At which share of Ga replaced by Al does the band gap of GaBP2 (R3m) reach 0.563 eV, within 0.005 eV? We answer this with PBE calculations in the unnamed code. Only the settings 0, 33.3, 66.7 and 100 % are available for runs.

A first run at 100 % returns 0.583 eV. The first result, taken at an end of the range, was too high. This leaves only one direction open. Running with 33.3 % gives 0.535 eV. Fitting a straight line to the last two results puts the target near 72 %. The run at 66.7 %, the nearest setting, gives 0.566 eV. The value is close enough to the target, so the search ends after three runs.